A target transverse speed of sound among crystals of space group Fd-3m

Which of 10 crystals of space group Fd-3m has a transverse speed of sound of 2.57 km/s, within 0.04 km/s, is determined by calculating the transverse speed of sound for one candidate at a time with MACE-MPA-0 in MACE 0.3.16.

Values of mean nearest-neighbour distance from earlier calculations are available for all candidates. They are given below.

| candidate | mean nearest-neighbour distance (Å) |
|---|---|
| KRu2S6 | 2.444 |
| Sn3N4 | 2.126 |
| Lu2Zr2O7 | 2.143 |
| Lu2Hf2O7 | 2.115 |
| Hg2Ir2O7 | 2.048 |
| Lu2Ti2O7 | 2.019 |
| SnS2 | 2.594 |
| Lu2Sn2O7 | 2.110 |
| Cd2Bi2O7 | 2.181 |
| Ta2Cd2O7 | 2.067 |

A trend is known from earlier results for crystals of space group Fd-3m: a larger mean nearest-neighbour distance mostly goes with a lower transverse speed of sound. It is applied here to guide the choice. For Ta2Cd2O7, the first candidate, a transverse speed of sound of 3.25 km/s is obtained. As the last value lies above the target, Lu2Zr2O7, with a larger mean nearest-neighbour distance of 2.143 Å, follows. It yields 3.41 km/s. A step away from the target is seen for Lu2Zr2O7, against the rule of thumb. The mean nearest-neighbour distance is thus not all that matters. The search is resumed. With the result too high, KRu2S6 is calculated next, as its mean nearest-neighbour distance of 2.444 Å is larger. The value obtained is 1.11 km/s. With the result too low, Cd2Bi2O7 is calculated next, as its mean nearest-neighbour distance of 2.181 Å is smaller. The value obtained is 2.59 km/s. The crystal sought is thereby found, and no further candidates are examined.